### Searching crystals that contain selenium for a given density

One of 10 crystals that contain selenium is to be found whose density is 6.06 g/cm³, to within 0.10 g/cm³. LDA calculations in CP2K 2026.2 treat one candidate at a time.

The table lists the known mean atomic mass of each candidate.

```
candidate            mean atomic mass (u)
Mg2SiGeSe6 (R3)                        62
MgCdSeS (R3m)                          62
GaAgSe2 (I-42d)                        84
Mg3TeSe2 (Cmc2_1)                      60
FeSe2 (Pnnm)                           71
ZnHg3Te2Se2 (Cm)                      135
Mg6ZnGeSe8 (C2/m)                      57
GaInTeSe (P4_2/mcm)                    98
Sb6Te5Se (P3m1)                       121
ZrSe2 (Pca2_1)                         83
```

For crystals that contain selenium, a higher mean atomic mass has mostly gone with a higher density in earlier results, and the choice follows this.

1. The first candidate is ZnHg3Te2Se2. Its density comes out as 7.68 g/cm³.
2. The value exceeds the target, so the choice moves to a lower mean atomic mass. GaInTeSe (98 u) gives 6.27 g/cm³.
3. A linear estimate puts the target at a mean atomic mass of about 92 u. GaAgSe2, at 84 u, is the nearest remaining candidate and gives 5.86 g/cm³.

After three runs, the search ends without a match. The results so far and the rule that guided the search put the wanted mean atomic mass between 84 u and 98 u, but no untried candidate falls in that range. The closest result was that of GaAgSe2, at 5.86 g/cm³.